### Finding the pressure that gives Ag2SnPbO4 (P-6m2) a target lattice parameter a

At which pressure does the lattice parameter a of Ag2SnPbO4 (P-6m2) reach 3.85 Å, within 0.01 Å? We answer this with PBEsol calculations in VASP 6.6.1. Only the settings 0, 3, 6, 9 and 12 GPa can be used.

First run: 3 GPa, giving 3.89 Å.

So far the value is too high. We know that pressure usually shortens the lattice parameters. The search therefore moves to 9 GPa and obtains 3.82 Å.

From a straight line through the last two points, the target lies at about 6.4 GPa. The run at 6 GPa gives 3.85 Å.

This lies within the tolerance. The search stops here, after three runs.